This search looked among 14 crystals of two elements for one with a band gap of 5.9 eV, within 0.2 eV. Candidates were calculated one after another using r2SCAN+rVV10 in the unnamed plane-wave code.

Each candidate's mean atomic mass was known beforehand, as listed here.

| candidate | structure | mean atomic mass (u) |
|---|---|---|
| GeSe | GeS type | 75.80 |
| Ga2S3 | Imm2 | 47.13 |
| GeRh | Pnma | 87.77 |
| CoSb3 | skutterudite | 106.05 |
| HfS2 | CdI2 type | 80.87 |
| LaN | P4/nmm | 76.46 |
| BeF2 | P3_121 | 15.67 |
| CdS | Fm-3m | 72.23 |
| CdSe | Fm-3m | 95.69 |
| GaN | I4mm | 41.87 |
| KCl | CsCl type | 37.27 |
| SnSe | Fm-3m | 98.84 |
| MgSe | rock salt | 51.64 |
| SrO2 | I4/mmm | 39.87 |

The choice of the next candidate was guided by earlier results for crystals of two elements: in these, a higher mean atomic mass was mostly found together with a smaller band gap.

The search started from GeRh, which gave 0.0 eV. This was too low, so a crystal with a lower mean atomic mass came next: BeF2, with a mean atomic mass of 15.67 u. It gave 9.5 eV. A straight line through the last two results put the target at a mean atomic mass of about 42.99 u. Of the crystals left, GaN came nearest (41.87 u), and it gave 0.8 eV. From the last two results, a straight line pointed to a mean atomic mass of about 26.51 u. The remaining crystal closest to this was KCl, with 37.27 u. Its result was 5.9 eV. This crystal met the target of 5.9 eV and was therefore the one sought.